**Which of the crystals of space group Pmmm has the wanted transverse speed of sound**

This search covers 12 crystals of space group Pmmm. The target is a transverse speed of sound of 1.5 km/s, within 0.1 km/s, and each candidate gets its own SevenNet-l3i5 run in SevenNet.

Earlier calculations give the volume per atom of each candidate. They are listed below.

| candidate | volume per atom (Å³) |
|---|---|
| Pd2Pt2GeSn | 18.419 |
| FeCoAuPd | 14.243 |
| SiGeSn2O8 | 10.655 |
| CoNiPt2 | 13.432 |
| Ni7PdPtRu3 | 12.513 |
| MnFe2Pd5Pt4 | 14.912 |
| Al8Co3Ir5 | 12.878 |
| Mn3Fe9Co4 | 11.352 |
| Mg2Cd2TeS3 | 21.707 |
| HfSiGeSnO8 | 10.915 |
| Pd2Pt2SiGe | 16.373 |
| TaCoNiIr | 13.302 |

In crystals of space group Pmmm, a lower transverse speed of sound mostly goes with a larger volume per atom, according to earlier results. This guides the search.

We calculate Ni7PdPtRu3 first and get 2.6 km/s.

The value is above the target. We move to a larger volume per atom and try Pd2Pt2GeSn (18.419 Å³), which gives 1.4 km/s.

The result meets the target of 1.5 km/s, so this is our crystal.